### Finding the share of O replaced by S at which MgAl2O4 (Cmcm) reaches a target lattice parameter b

Here the share of O replaced by S is varied until the lattice parameter b of MgAl2O4 (Cmcm) comes to 9.265 Å, allowing 0.010 Å either way. Each run is an r2SCAN+rVV10 calculation in the unnamed code. The set of settings is fixed at 0, 2.5, 4.17 and 6.25 %, and runs outside that set are not possible.

The first calculation is at 0 % and yields 9.154 Å. The first run used a setting at one end of the range, and its value came out too low. That leaves only the settings on one side, so the next run uses 2.5 %. It gives 9.269 Å. This result is close enough to 9.265 Å, and the search ends after two runs.